### Finding the pressure that gives Na2NbNO6 (R32) the wanted band gap

The goal is a band gap of 3.046 eV, within 0.040 eV, for Na2NbNO6 (R32). The setting to adjust is the pressure, and each run uses HSE06@PBE in GPAW 26.7.0. Structures were not relaxed with the method used here but earlier, with PBEsol. You may choose from 0, 2.5, 5, 7.5 and 10 GPa, and no other settings are possible.

We start at 0 GPa and obtain 3.695 eV.

Since the starting setting was an extreme one and its result came out too high, the search can only move in one direction. Trying 5 GPa gives 3.206 eV.

Next, a linear estimate from the last two runs gives about 6.6 GPa, so the run is made at 7.5 GPa. It gives 3.060 eV.

The target of 3.046 eV is now met within the tolerance, and the search is complete.